This section determines the strain along [11-20] under uniaxial stress for which NbB2 (P6/mmm) attains a volume per atom of 9.196 Å³, to within 0.010 Å³, using PBEsol calculations in the unnamed code. Only the settings -2, -1, 0, +1 and +2 % are available for the runs.

At 0 %, the first run gives a value of 9.098 Å³. So far the value is too low. Since stretching a crystal usually gives it more volume, the next setting should lie on the side that corrects this, and +1 % was chosen. It gave 9.148 Å³.

A straight line through the last two results reaches the target at about +2.0 %. The nearest available setting is +2 %, which gives 9.199 Å³. This is close enough to the target to end the search, which took three runs in total.